Using MACE-MPA-0 in MACE, I searched for the pressure at which YNbO4 (P-4m2) has a density of 5.90 g/cm³, to within 0.02 g/cm³. The available runs cover 0, 4, 8, 12 and 16 GPa and nothing in between.

Starting at 0 GPa, I obtain 5.77 g/cm³.

With the value too low, I used what is known from physics: pressure raises the density. That pointed me to 4 GPa, and the run gave 5.91 g/cm³.

This result meets the target within the tolerance, and two runs were enough.